Using rev-vdW-DF2 in CP2K, we go through 12 crystals with the wurtzite structure one by one, looking for a lattice parameter c of 5.300 Å within 0.100 Å. The following table gives the known mean atomic mass of each candidate.

<table>
<tr><th>candidate</th><th>mean atomic mass (u)</th></tr>
<tr><td>CdO</td><td>64.20</td></tr>
<tr><td>CdTe</td><td>120.00</td></tr>
<tr><td>LiCl</td><td>21.20</td></tr>
<tr><td>AlP</td><td>28.98</td></tr>
<tr><td>SiC</td><td>20.05</td></tr>
<tr><td>AlN</td><td>20.49</td></tr>
<tr><td>TaAs</td><td>127.94</td></tr>
<tr><td>GePb</td><td>139.91</td></tr>
<tr><td>BP</td><td>20.89</td></tr>
<tr><td>HfN</td><td>96.25</td></tr>
<tr><td>GeSn</td><td>95.67</td></tr>
<tr><td>GaSb</td><td>95.74</td></tr>
</table>

In earlier results for crystals with the wurtzite structure, the ones whose mean atomic mass is higher mostly have a lattice parameter c that is larger, so the mean atomic mass is a useful guide here.

The first candidate is AlN, and its lattice parameter c comes out as 5.014 Å.

That is too low, so a crystal with a higher mean atomic mass is next: AlP, whose mean atomic mass is 28.98 u. It gives 6.383 Å.

The linear estimate from the last two results is a mean atomic mass of about 22.26 u. We take LiCl, at 21.20 u the nearest one left, and get 6.228 Å.

The result is too high, so the next mean atomic mass should be lower. BP has 20.89 u. It gives 5.309 Å.

That fits the target of 5.300 Å, so this crystal is the answer.